## Finding the strain along [100] under uniaxial stress that gives Ge3SnSe4 (Pm) the wanted band gap

At which strain along [100] under uniaxial stress does Ge3SnSe4 (Pm) have a band gap of 0.91 eV? We accept a deviation of 0.01 eV. The calculations use r2SCAN in VASP. We did not relax the structures with the same method. The relaxation was done before, with rev-vdW-DF2. You can run the calculation at -2, -1, 0, +1 and +2 %, but at no other setting.

First we calculate at 0 %. This gives 0.78 eV.

Too low. With only one run, the direction is unknown. So we try +2 % next and get 0.91 eV. The result is within the tolerance. The search is done.